For BiSbTe2O2 (Cmmm), the pressure was sought at which the calculated lattice parameter a equals 7.29 Å within 0.01 Å. All runs used PBE in VASP 6.6.1. Only the settings 0, 1.5, 3, 4.5 and 6 GPa were accessible in the calculations.

The search begins at 0 GPa, where the result is 7.35 Å.

So far the result is too high, and pressure usually shortens the lattice parameters. The search therefore moves to 3 GPa, where the value is 7.29 Å. With this value inside the tolerance, the search is complete.